### Searching crystals of space group Cm for a crystal with the density I need

The search covers 15 crystals of space group Cm, looking for a density of 5.50 g/cm³ within 0.10 g/cm³, and each candidate is calculated individually with PBEsol in GPAW 26.7.0.

The mean atomic mass is already known for every candidate and is listed below.

```
candidate     mean atomic mass (u)
Ge2Sb2Te3S2                     93
Al3As2P                         44
Si3GeSn6                        87
Ge2Sn                           88
K3Na3Li6As4                     33
Cd3HgTe4                       131
SnGeSiC                         58
MgGeO3                          29
Al5Sb2As2P                      56
GeSnSe2                         87
Ge2BiSbTe4Se                   118
Ge3SnTe4                       106
K3Na3Cu6As4                     54
Ge4SnTe3Se2                     95
Si4Ge5Pb                        68
```

Since earlier results for crystals of space group Cm show that a higher mean atomic mass mostly comes with a higher density, that relation is used to decide which candidate to try.

First up is SnGeSiC, with a result of 5.35 g/cm³.

As the result lies below the target, the search continues with Si4Ge5Pb, where the mean atomic mass is higher at 68 u, and obtains 4.92 g/cm³.

The result for Si4Ge5Pb moved away from the target, against the rule of thumb, so the mean atomic mass is evidently not all that matters. The search continues regardless. As the result lies below the target, the search continues with Si3GeSn6, where the mean atomic mass is higher at 87 u, and obtains 5.07 g/cm³.

The value falls short, so the next choice is Ge4SnTe3Se2, whose mean atomic mass of 95 u is higher. Its result is 6.25 g/cm³.

Following a linear estimate based on the last two results, a mean atomic mass near 90 u should hit the target. Among the candidates left, Ge2Sn (88 u) is nearest and gives 5.48 g/cm³.

This crystal fits the requirement, so no further candidates need to be checked.